For NiPtRu2 (C2/m) we set out to find the thickness of a film with (010) faces at which its density of states near the Fermi level reaches 1.712 states/eV per atom, within 0.020 states/eV per atom, by calculation with PBE in the unnamed plane-wave code. Only the settings 4, 5.4, 6.7 and 8.1 Å were available for runs, and no values between them have been computed.

The first run, at 5.4 Å, gave 1.880 states/eV per atom. The result lay too high. To learn which way to move, we ran a second calculation at 8.1 Å, giving 1.722 states/eV per atom. That is close enough to the target of 1.712 states/eV per atom, and no further runs were needed.